For Fe2Ni (CdI2 type), the maximum atomic spin moment should come to 2.18 μB, within 0.01 μB, and the task is to find the biaxial strain in the (11-20) plane that does this. Calculations are made with PBEsol in VASP. For reference, the settings that can be run are -3, -2, -1 and 0 %. Values in between cannot be computed directly.

The run at 0 % comes out at 2.40 μB. The value from the first run, taken at an end of the range, was too high. The settings left to try all lie on the same side of it. Of these, -1 % is next, with a result of 2.34 μB. Linearly, the last two runs point to about -3.7 %. The run at -3 %, as close as the settings allow, gives 2.19 μB. This lies within the tolerance of the target, so the search ends here.